# Finding the biaxial strain in the (11-20) plane that gives WMo6C7 (P-6m2) a chosen mean nearest-neighbour distance

Calculations with MACE-MPA-0 in MACE are used to find out at which biaxial strain in the (11-20) plane the mean nearest-neighbour distance of WMo6C7 (P-6m2) equals 2.174 Å, within 0.002 Å. Only the following settings are available for runs: -1.6, -0.8, 0, +0.8 and +1.6 %.

Starting at -1.6 %, we find 2.161 Å.

At this stage the value is too low. Physics helps with the next step: stretching a crystal usually moves its atoms apart. We therefore choose 0 %, which gives 2.188 Å.

A straight line through the last two runs reaches the target at about -0.83 %. The nearest available setting is -0.8 %, which gives 2.174 Å.

This result is close enough to the target of 2.174 Å, and we stop here after three runs.